This search concerned the pressure needed for WSi2 (I4/mmm) to reach a basal-plane phonon-limited resistivity at 300 K of 11.74 μΩ cm, within 0.07 μΩ cm. The basal-plane phonon-limited resistivity at 300 K was calculated with PBEsol, using the unnamed plane-wave code. Runs could be performed only at 0, 2, 4 and 6 GPa.

The search began at 0 GPa, which gave 12.19 μΩ cm.

At the outermost setting the value was too high. This left the settings on one side only, and of these 4 GPa was taken next. It gave 11.26 μΩ cm.

A straight line through the last two runs reached the target at about 1.9 GPa. The nearest available setting was 2 GPa, which gave 11.70 μΩ cm.

The result lay within the tolerance of the target, so the search for 11.74 μΩ cm was complete after three runs.